This section asks which of 10 crystals of 5 elements reaches a band gap of 1.494 eV, to within 0.100 eV. Candidates are calculated one by one with r2SCAN in VASP 6.6.1. The formation energy of each candidate is known from earlier calculations. The following table lists these values.

\begin{tabular}{lr}
\hline
candidate & formation energy (eV/atom) \\
\hline
MgZn4HgSe2S4 (Cm) & -0.90 \\
Zn6Cd6Te2SeS9 (P31m) & -0.78 \\
LaTiAlGeO6 (F-43m) & -2.93 \\
In2CdSnAs3P (Cc) & -0.27 \\
Mg3Zn2HgSe2S4 (Cm) & -1.12 \\
AlIn5SbAs3P2 (Cm) & -0.36 \\
KBaNbSnO6 (F-43m) & -2.67 \\
AlInHgTe2S2 (C2) & -0.60 \\
TiSn3Te3SeS4 (Cm) & -0.52 \\
AlGa3In2Sb2As4 (C2) & -0.34 \\
\hline
\end{tabular}

Earlier results for crystals of 5 elements show that those with a higher formation energy mostly have a smaller band gap. This guides the choice of candidates.

In2CdSnAs3P is calculated first. The result is 0.000 eV. A result that is too low calls for a lower formation energy. The candidate Mg3Zn2HgSe2S4 has -1.12 eV/atom. It yields 1.786 eV. A straight line through the last two points indicates a formation energy of about -0.98 eV/atom, and MgZn4HgSe2S4, whose formation energy of -0.90 eV/atom is the nearest among the rest, returns 1.532 eV. With this result, the target of 1.494 eV is met within the tolerance. The crystal sought has thus been found.